Selection of a crystal with a target band gap from crystals that contain lanthanum

The aim is to identify which of 10 crystals that contain lanthanum has a band gap of 3.71 eV within 0.06 eV. Candidates are calculated one after another with PBEsol in FLEUR MaX-R8.1. The geometries are those obtained from an earlier relaxation with HSE06. Known values of the mean atomic mass for the candidates are collected in the table below.

```
candidate                  mean atomic mass (u)
LaLuAl2O6 (P-3m1)                            46
La2CdSiO6 (R-3)                              51
LaAlO3 (R-3c)                                43
LaAuO2 (Pnnm)                                92
LaLuAl2O6 (P4/mmm)                           46
LaCuO2 (R-3m)                                59
LaGaO3 (R-3c)                                51
LaGaO3 (cubic perovskite)                    51
La2ScAlO6 (C2/m)                             45
LaYGa2O6 (R32)                               46
```

In earlier results for crystals that contain lanthanum, the band gap is mostly smaller when the mean atomic mass is higher. The selection of candidates is based on this.

A first calculation is made for La2ScAlO6, yielding 3.96 eV. A higher mean atomic mass is sought in the next candidate because the last result lies above the target. This leads to La2CdSiO6, with 51 u, which gives 3.71 eV. With this result inside the tolerance, the crystal is identified as the one sought, after two runs.